From a set of 12 crystals of space group P4/mmm that contain oxygen, a crystal with a density of 8.5 g/cm³, within 0.2 g/cm³, is to be found by successive PBE calculations with the unnamed code.

The table below lists the previously known mean atomic mass of each candidate.

| candidate | mean atomic mass (u) |
|---|---|
| Bi2TeO3 | 98.9 |
| SrInO4 | 44.4 |
| MgHf2O | 99.3 |
| HfO3 | 56.6 |
| KNb3O | 66.8 |
| Ca2SeO | 43.8 |
| LaTaO | 112.0 |
| ZrPb2O3 | 92.3 |
| Ge2SbO3 | 52.5 |
| SnBi2O5 | 77.1 |
| Bi2BrClO4 | 74.7 |
| SrAl2O2 | 34.7 |

For crystals of space group P4/mmm that contain oxygen, it is known from earlier results that the density is mostly higher where the mean atomic mass is higher. This relation is applied when candidates are chosen.

1. A value of 4.5 g/cm³ is obtained for SrInO4, the first candidate.
2. The value falls short of the target, so a candidate with a higher mean atomic mass is chosen. For Bi2TeO3 (98.9 u), 8.4 g/cm³ is obtained.

With this value, the target of 8.5 g/cm³ is reached, and this crystal was taken as the answer after two runs.